Among 9 films with (110) faces that contain copper, we look for one whose work function comes to 4.372 eV within 0.030 eV, calculating the work function with PBEsol in VASP for one candidate after another. The table below gives the mean nearest-neighbour distance of every candidate, taken from earlier calculations.

| candidate | crystal structure | film | mean nearest-neighbour distance (Å) |
|---|---|---|---|
| TiAlCuIr(110) | – | 8 Å, Ti at the surface | 2.5277 |
| Mn2AlCu(110) | Pmmm | 8.6 Å | 2.5500 |
| Cu2AgPt(110) | Pmm2 | 4.4 Å | 2.5794 |
| Co2CuPt(110) | Pmmm | 4.2 Å | 2.4505 |
| Ti2AlCu(110) | Pmmm | 9.2 Å | 2.6148 |
| Ti2CuAu(110) | P4mm | 9.0 Å | 2.5907 |
| NiCu3Ru(110) | I4mm | 7.1 Å | 2.4423 |
| AlCuPtIr(110) | – | 8 Å, Pt at the surface | 2.4758 |
| Al2CuIr(110) | P4/mmm | 10.5 Å | 2.5266 |

Earlier results for films with (110) faces that contain copper show that those with a larger mean nearest-neighbour distance mostly have a smaller work function. This guides the choice among the candidates. A first calculation, for Mn2AlCu(110), gives 4.646 eV. This is too high, so a crystal with a larger mean nearest-neighbour distance comes next: Ti2CuAu(110), whose mean nearest-neighbour distance is 2.5907 Å. It gives 4.474 eV. The last two results, read as a straight line, place the target at a mean nearest-neighbour distance of about 2.6148 Å. This points to Ti2AlCu(110), the nearest of the remaining candidates at 2.6148 Å, which gives 4.377 eV. This is the crystal that was sought, and the search ends here.